# Setting thickness of a film with (010) faces to reach a given mean nearest-neighbour distance in CuSe2 (Pnnm)

Target: mean nearest-neighbour distance of CuSe2 (Pnnm) at 2.4101 Å ± 0.0005 Å. Variable: thickness of a film with (010) faces. Method PBEsol, program GPAW. Runs are available only at 6.1, 9.2, 12.2 and 15.3 Å.

Run 1, at 6.1 Å: 2.4228 Å. Result of the first run is above the target. That run already sat at the limit of the range, so the search can only move one way. 12.2 Å gives 2.4103 Å. This is within the tolerance around the target of 2.4101 Å, so the search ends here after two runs.